Among 8 crystals of three elements, we look for one whose effective hole mass is 1.842 mₑ, to within 0.060 mₑ. Each candidate is calculated separately with LDA, using PySCF 2.15.1. The crystal structures were not relaxed with the same method. That step had already been done with PBEsol.

From earlier calculations, the band gap of each candidate is already known. The values are listed below.

| candidate | structure | band gap (eV) |
|---|---|---|
| Al2AsP | R3m | 1.37 |
| Al5AsP4 | I-4 | 1.49 |
| GaB3P4 | P-43m | 0.43 |
| Al2AsP | P-4m2 | 1.28 |
| Li3BiTe3 | R3c | 1.37 |
| TiSiO4 | Cmmm | 0.92 |
| Al2InAs3 | P3m1 | 0.69 |
| LaScO3 | P3m1 | 3.46 |

Earlier results for crystals of three elements show that those with a larger band gap mostly have a larger effective hole mass. We use this to guide the choice of candidates.

We start the search with Al5AsP4 and obtain 0.318 mₑ. This is too low, so we turn to a crystal with a larger band gap: LaScO3, whose band gap is 3.46 eV. It gives 1.858 mₑ. This is close enough to the target, so we have found the crystal in question.